# Finding the pressure at which Pb3SeO6 (Cmcm) reaches a target density

For Pb3SeO6 (Cmcm), we look for the pressure that gives a density of 7.62 g/cm³ within 0.05 g/cm³. Each run is a calculation with r2SCAN+rVV10 in the unnamed code. Only the settings 0, 1.5, 3 and 6 GPa can be used in the calculations.

We begin at 0 GPa and obtain 7.09 g/cm³. The value obtained so far is too low. Since pressure raises the density, the next run uses 1.5 GPa, which gives 7.39 g/cm³. A linear estimate from the last two runs places the target near 2.7 GPa. We therefore run at 3 GPa, the closest setting available, and obtain 7.64 g/cm³. This result lies within the tolerance of the target, and the search ends here.